Finding the biaxial strain in the (0001) plane at which Al2O3 (R-3c) reaches a target minimum direct gap

To find the biaxial strain in the (0001) plane at which the minimum direct gap of Al2O3 (R-3c) is 10.66 eV, within 0.03 eV, I ran a series of calculations with evGW@r2SCAN in VASP. I should add that the structures used here had already been relaxed with HSE06. Bear in mind that the calculations can be set up at -2.25, -1.5, -0.75 and 0 % and at no other settings.

The first run, at 0 %, gave 10.12 eV.

Because the run at the end of the range already gave too low a value, the remaining candidates all lay on one side of it. Of those, -0.75 % was next, and it gave 10.35 eV.

On a straight line through the previous two points the target falls at about -1.76 %. Taking the nearest setting, -1.5 %, gave 10.51 eV.

A straight line through the last two runs reaches the target at about -2.20 %, and the nearest setting available is -2.25 %, which gave 10.66 eV.

Since this lies within the tolerance, the search was complete after four runs.